This entry records a search over pressure for AlH3 (R-3c). The target is a volume per atom of 7.379 Å³, within 0.040 Å³, and each run is an LDA calculation in VASP. The available runs cover 0, 1.5, 3, 4.5 and 6 GPa and nothing in between.

The run at 0 GPa comes out at 7.773 Å³. With the value too high, I used what is known from physics: pressure lowers the volume per atom. That pointed me to 1.5 GPa, and the run gave 7.515 Å³. I go further in the same direction, to 3 GPa, and obtain 7.300 Å³. The search ends without a match. The target, 7.379 Å³, falls between the results for the neighbouring settings 1.5 GPa and 3 GPa, and neither of them is close enough. I list 3 GPa as the nearest, with 7.300 Å³. Interpolating linearly between the two, I would expect the target at about 2.4 GPa.